The question for Y2AlGaN4 (Cm) is at which thickness of a film with (010) faces its ionisation energy reaches 4.410 eV, within 0.010 eV. We answer it with HSE06@PBE calculations in GPAW. We did not relax the structures with the same method. They had been relaxed with PBEsol before these calculations. The calculations can be done at 3.5, 5.2, 7 and 8.7 Å and at no other settings.

The search begins at 5.2 Å, with a result of 4.434 eV. This is too high. A single run says nothing about which way the value moves, so we tried 7 Å as well and got 4.407 eV. The value is within the tolerance, and we stopped the search at this point, after two runs in total.